The task is to identify which of 11 crystals that contain phosphorus has a longitudinal speed of sound of 7.22 km/s, within 0.30 km/s. The longitudinal speed of sound is calculated for one candidate at a time with PBEsol in Quantum ESPRESSO. The table below lists the known mean atomic mass for each candidate.

| candidate | mean atomic mass (u) |
|---|---|
| La4AsP3 (Pm-3m) | 90.4 |
| In3SbAsP (Imm2) | 95.4 |
| Ga2BP3 (I-4m2) | 40.5 |
| Al4AsP3 (P3m1) | 34.5 |
| AlAgAs2P2 (C2) | 57.8 |
| B2PN (Pmc2_1) | 16.7 |
| Sc4As3P (Pm-3m) | 54.4 |
| ZrP (rock salt) | 61.1 |
| Al3CuP2Se2 (P-4m2) | 45.5 |
| AlIn2AsP2 (I-4m2) | 65.6 |
| B2PN (I-42d) | 16.7 |

Previous results for crystals that contain phosphorus suggest that a higher mean atomic mass is mostly accompanied by a lower longitudinal speed of sound. The next candidate is chosen on this basis. Starting with In3SbAsP, the calculation yields a longitudinal speed of sound of 4.01 km/s. The result lies below the target, so AlIn2AsP2 is taken next because of its lower mean atomic mass of 65.6 u. It gives 5.04 km/s. With the result too low, a candidate with a lower mean atomic mass is selected, namely Al3CuP2Se2 at 45.5 u. It yields 5.94 km/s. Since the result falls short of the target, the next candidate should have a lower mean atomic mass. This is Al4AsP3 (34.5 u), which gives 7.16 km/s. The crystal sought has thus been found after four runs.